## A screen of crystals that contain tellurium for a chosen elastic constant C11

Calculations with r2SCAN+D3(BJ) in the unnamed code, performed for one candidate at a time, were used to find which of 10 crystals that contain tellurium has an elastic constant C11 of 127.8 GPa, within 2.0 GPa. As a starting point, the following table gives the volume per atom of each candidate from earlier calculations.

| candidate | structure | volume per atom (Å³) |
|---|---|---|
| Al2TeSe | R3m | 28.0 |
| Cd3TeS2 | I-4m2 | 27.9 |
| ZnHgTeSe | R3m | 28.5 |
| Zn2Cd4TeS5 | P3m1 | 24.5 |
| TeCO | R3m | 27.5 |
| W4TeS7 | P3m1 | 18.8 |
| In4TeSeS2 | P3m1 | 29.4 |
| Ga2TeSe | P-6m2 | 27.4 |
| Al4TeSeS2 | P3m1 | 24.7 |
| InGeTe3 | P-31m | 31.9 |

In earlier results for crystals that contain tellurium, those with a larger volume per atom were mostly found to have a lower elastic constant C11, and the candidates were selected accordingly.

For TeCO, the first candidate, the calculated elastic constant C11 is 9.6 GPa. The result falls short of the target. Moving to a smaller volume per atom, we calculated W4TeS7 (18.8 Å³) and obtained 243.1 GPa. From the last two results, a straight line meets the target at a volume per atom of roughly 23.1 Å³. Among those left, Zn2Cd4TeS5 is nearest with 24.5 Å³, and its result is 93.9 GPa. With the results in hand and the search rule applied, the wanted crystal is expected to have a volume per atom between 18.8 Å³ and 24.5 Å³. Among the candidates not yet tried, none lies in that range, and the search therefore ends here. The closest value was found for Zn2Cd4TeS5, namely 93.9 GPa.